Finding the biaxial strain in the (001) plane that gives KLaSn2O6 (I-42m) a chosen volume per atom

At what biaxial strain in the (001) plane does the volume per atom of KLaSn2O6 (I-42m) reach 12.987 Å³, within 0.030 Å³? We answer this with calculations using PBEsol in VASP. Only the following settings are available for runs: -2, -1, 0, +1 and +2 %.

At 0 %, the starting point, the result is 13.241 Å³.

Here stretching a crystal usually gives it more volume. With the value so far too high, that places the next run at -1 %, and the result there is 13.077 Å³.

Drawing a straight line through the last two results, we expect the target near -1.5 %. We run at -2 %, the closest setting available, and obtain 12.917 Å³.

The available settings -2 % and -1 % are neighbours, and the target of 12.987 Å³ lies between their results, yet neither result is within the tolerance. The closest of the two is -2 %, with 12.917 Å³. A straight line between the two results reaches the target at about -1.6 %.